Calculations with PBEsol in CP2K 2026.2 were run for YPtSb (half-Heusler) to find the pressure giving a volume per atom of 23.65 Å³, within 0.02 Å³. Calculations were possible only at 0, 0.5, 1, 1.5 and 2 GPa, so the search was restricted to these settings.

The search began with a run at 1.5 GPa and a result of 23.32 Å³. The value at that point was too low. Since pressure lowers the volume per atom, the next run used 0.5 GPa, which gave 23.53 Å³. A linear estimate from the last two runs put the target at about −0.07 GPa, so we ran at 0 GPa, the closest setting available. It gave 23.64 Å³. This was close enough to the target, and we stopped the search at that point.